Task: find the biaxial strain in the (100) plane at which the strain normal to the plane of Si5Ge3 (Amm2) reaches −0.593 %, within 0.070 %. Each trial is a PBE calculation in CP2K. The settings that can be run are -2, -1, +1 and +2 %, and nothing in between.

The first run, at −1 %, gives 0.466 %.

So far the result is too high, and it is known that a crystal that is stretched in a plane usually gets thinner across it. The search therefore continues with +1 % and obtains −0.413 %.

That moved in the right direction, though not far enough. Going further, to +2 %, gives −0.778 %.

Between the neighbouring settings +1 % and +2 %, the results bracket −0.593 %, yet both miss the tolerance. Of the two, +1 % comes closest with −0.413 %. Interpolating linearly, the target would be reached near +1.5 %.